# Choosing the biaxial strain in the (0001) plane that gives CrSeS (P3m1) a wanted density of states near the Fermi level

The question is at which biaxial strain in the (0001) plane the density of states near the Fermi level of CrSeS (P3m1) reaches 0.72 states/eV per atom, within 0.01 states/eV per atom. Calculations with rev-vdW-DF2 in VASP answer it. The available settings are limited to -4.5, -3, -1.5 and 0 %.

The first run is at -1.5 %. It gives 0.59 states/eV per atom.

The first value lies below the target. One run cannot tell which way to move. A second run at -4.5 % gives 0.72 states/eV per atom.

This is within the tolerance of the target. The search stops here.